Choosing the biaxial strain in the (0001) plane for a set maximum atomic spin moment in Co3Sn2 (R-3m)

At which biaxial strain in the (0001) plane does the maximum atomic spin moment of Co3Sn2 (R-3m) reach 0.614 μB, within 0.006 μB? Calculations with PBEsol in Quantum ESPRESSO answer this. Results can be obtained at 0, +1.5, +3 and +4.5 % only.

The first run, at 0 %, gives 0.485 μB.

The first run used a setting at one end of the range. Its value was too low. Only settings on one side remain. The next run uses +1.5 %. It gives 0.487 μB.

The step helped but did not reach the target. A further step to +3 % gives 0.537 μB.

Joined by a straight line, the last two runs reach the target at about +5.3 %. So the next run is at +4.5 %, the nearest setting available. It gives 0.610 μB.

This lies within the tolerance. The search ends after four runs.

All runs are listed below in the order they were made.

| strain (%) | max. spin moment of an atom (μB) |
|---|---|
| 0 | 0.485 |
| 1.5 | 0.487 |
| 3 | 0.537 |
| 4.5 | 0.610 |